## Searching crystals of four elements for a target Fermi velocity

The question here is which of 15 crystals of four elements has a Fermi velocity of 2.556 ×10⁵ m/s, to within 0.070 ×10⁵ m/s. We calculate the Fermi velocity for one candidate at a time with r2SCAN in Quantum ESPRESSO 7.5. Structures were not relaxed in these runs but taken from a prior relaxation with PBEsol. For every candidate, the mean atomic mass is known in advance and is listed below.

| candidate | mean atomic mass (u) |
|---|---|
| TiNbCN (P3m1) | 41.7 |
| MnFeNiPt (P4mm) | 91.1 |
| MgCuNF (P3m1) | 30.2 |
| ScZrTaV (Pmm2) | 92.0 |
| TaVCN (P3m1) | 64.5 |
| ScVMnCo (P4mm) | 52.4 |
| NiPdPtRu (Pmmm) | 115.3 |
| MnFeNiPd (P4mm) | 69.0 |
| MnCoPdPt (Pmmm) | 103.8 |
| NbCoNiIr (Pmmm) | 100.7 |
| MnFeCoNi (P4mm) | 57.1 |
| TiRuCN (P3m1) | 43.7 |
| FeNiPdPt (Pmmm) | 104.0 |
| TiTaCN (P3m1) | 63.7 |
| ZrVCN (P3m1) | 42.0 |

Among crystals of four elements, a higher mean atomic mass has mostly gone with a higher Fermi velocity in earlier results. We use this to choose the next candidate.

1. The search begins with NbCoNiIr, giving 4.303 ×10⁵ m/s.
2. Too high, then, so we look for a lower mean atomic mass and pick ScVMnCo (52.4 u). The result is 2.558 ×10⁵ m/s.

This crystal is the one sought, which ends the search after two runs.